# Crystals of space group Cm: screening by band gap

This entry searches 9 crystals of space group Cm for a band gap of 1.41 eV within 0.10 eV. Each candidate is calculated in turn with LDA in the unnamed plane-wave code. Earlier calculations give the volume per atom of each candidate, listed below.

<table>
<tr><th>candidate</th><th>volume per atom (Å³)</th></tr>
<tr><td>C</td><td>5.5</td></tr>
<tr><td>Ga3AlN4</td><td>10.8</td></tr>
<tr><td>Al3InN4</td><td>11.3</td></tr>
<tr><td>Al3InSb4</td><td>29.6</td></tr>
<tr><td>YAl7N8</td><td>11.0</td></tr>
<tr><td>ScGa7N8</td><td>11.4</td></tr>
<tr><td>Ga2AsN</td><td>15.8</td></tr>
<tr><td>ScAl3N4</td><td>11.1</td></tr>
<tr><td>Zn7BeO8</td><td>10.6</td></tr>
</table>

Earlier results for crystals of space group Cm show that those with a larger volume per atom mostly have a smaller band gap. This trend guides the choice of candidates, and it applies only to crystals of space group Cm.

1. First candidate: Ga2AsN, giving 0.00 eV.
2. The result falls short of the target. Next is Zn7BeO8, whose volume per atom is smaller at 10.6 Å³, and it gives 1.20 eV.
3. This is too low, so a crystal with a smaller volume per atom is next: C, with 5.5 Å³. It gives 4.11 eV.

Search ended without a match. The results so far and the search rule place the wanted crystal at a volume per atom between 5.5 Å³ and 10.6 Å³, but none of the untried candidates falls in that range. The closest result was that of Zn7BeO8, at 1.20 eV.